Thickness of a film with (010) faces as a means to set the surface energy of AlBN2 (Cm)

For AlBN2 (Cm), the surface energy is to reach 1.37 J/m², within 0.02 J/m². The thickness of a film with (010) faces needed for this is found with PBE calculations in Quantum ESPRESSO 7.5. Values can be obtained at 4.1, 5.4, 6.8 and 8.2 Å, but not in between.

At 5.4 Å, the first run gives 1.46 J/m². The value is too high. The direction is not yet known. A second run at 8.2 Å gives 1.32 J/m². Since the target lies between the values at 5.4 Å and 8.2 Å, the next run is at 6.8 Å. This gives 1.38 J/m². This meets the target of 1.37 J/m² within the tolerance. The search is complete.

The table that follows summarises the runs. Their order is the order of calculation.

```
thickness (Å)  surface energy (J/m²)
5.4                             1.46
8.2                             1.32
6.8                             1.38
```